Which of 14 point defects in crystals that contain silicon has a maximum gap near the Fermi level of 1.47 eV, within 0.10 eV? The maximum gap near the Fermi level is calculated for one candidate at a time, with r2SCAN in the unnamed code.

Earlier calculations give the distance to the site's neighbours of each candidate. The table below lists them.

| candidate | crystal structure | defect | mean distance to neighbours (Å) |
|---|---|---|---|
| SiGe2SnO8 | Cmm2 | 25% Ga | 1.9731 |
| CdSiAs2 | I-42d | 10% Ga | 2.5413 |
| Si7GeC8 | R3m | 12.5% N | 1.9174 |
| RuSi | P2_13 | Fe-doped, cell of 64 atoms | 2.6490 |
| Si7Ge | Pm | As-doped, cell of 32 atoms | 2.4489 |
| SiC | wurtzite | 4.17% Au | 2.1378 |
| SiGe2Sn3N8 | Pm | Sb-doped, cell of 42 atoms | 2.0358 |
| SiGe3 | R3m | Al-doped, cell of 64 atoms | 2.4434 |
| In2Si2O7 | Fd-3m | Ge-doped, cell of 44 atoms | 1.8821 |
| Ag2HgSiSe2S2 | C2 | As-doped, cell of 32 atoms | 2.3553 |
| ZrSiO4 | I4_1/amd | B-doped, cell of 48 atoms | 1.4808 |
| Al2SiGeO7 | Cm | 7.14% F | 1.7045 |
| Si4GeSn | P3m1 | Al-doped, cell of 24 atoms | 2.4490 |
| SiO2 | P3_221 | Na-doped, cell of 27 atoms | 2.2538 |

The search was guided by earlier results for point defects in crystals that contain silicon. In these, the maximum gap near the Fermi level is mostly smaller where the distance to the site's neighbours is larger.

First, Al2SiGeO7 with 7.14% F is tried. It gives a maximum gap near the Fermi level of 2.00 eV. The result is too high. The next crystal, Ge-doped In2Si2O7, has a larger distance to the site's neighbours of 1.8821 Å. It yields 2.56 eV. The result for Ge-doped In2Si2O7 moved away from the target. This goes against the rule of thumb. The distance to the site's neighbours is not all that counts. The search continues. To bring the value down, SiC with 4.17% Au is chosen (distance to the site's neighbours 2.1378 Å, larger). Result: 1.52 eV. This crystal is therefore the one sought.